### Finding the right strain along [001] under uniaxial stress for a target transverse strain of CoPd (Cmmm)

For CoPd (Cmmm), which strain along [001] under uniaxial stress brings the transverse strain to 0.94 %, give or take 0.08 %? We find out by running MACE-MPA-0 in MACE. Only the settings -2, -1, +1 and +2 % can actually be computed here.

Starting at -1 %, we obtain 0.44 %.

So far the result is too low. We know that a crystal that is stretched in one direction usually shrinks across it. That points us to -2 %, and this run gives 0.89 %.

This is within the tolerance, and no further runs are needed.